**On the biaxial strain in the (001) plane needed for a given volume per atom in ReMoSeS3 (Pm)**

At which biaxial strain in the (001) plane does the volume per atom of ReMoSeS3 (Pm) reach 18.35 Å³, within 0.04 Å³? Calculations with PBE+D3(BJ) in VASP answer this. Runs could be performed at 0, +1, +2 and +3 % and at no other settings.

A first calculation at 0 % gives 17.62 Å³. The value so far was too low. Since stretching a crystal usually gives it more volume, the next run moved to +2 %, which gave 18.13 Å³. Drawing a straight line through the last two results puts the target near +2.9 %, so the next run is at +3 %, the closest setting available. It gives 18.38 Å³. Since this is within the tolerance of the target value, the search was complete after three runs.